The target is a minimum direct gap of 1.19 eV, with a tolerance of 0.09 eV. The candidates are 12 crystals of space group P3m1. The minimum direct gap comes from PBE calculations in Elk 10.4.9, one crystal at a time. PBEsol was used for the preceding structure relaxation. Each candidate is listed below with its mean atomic mass, which is already known.

| candidate | mean atomic mass (u) |
|---|---|
| YScIn2N4 | 52.44 |
| ScAlP2 | 33.47 |
| GaAlN2 | 31.18 |
| GaAlP2 | 39.66 |
| Zn3PbS4 | 66.45 |
| GaAlAs2 | 61.64 |
| Al4As3P | 45.46 |
| LuAlO3 | 49.99 |
| LaYO3 | 55.16 |
| MgZnCdTe3 | 97.48 |
| Ge2SnS3 | 60.02 |
| Si2PbC3 | 49.90 |

Earlier results for crystals of space group P3m1 show that a higher mean atomic mass mostly goes with a smaller minimum direct gap. This guides the choice of candidates.

The search starts with Ge2SnS3. The result is 0.21 eV.

The value falls short. Moving to a lower mean atomic mass, the next candidate is Si2PbC3 (49.90 u). It gives 1.20 eV.

The crystal meets the target. No further candidates are needed.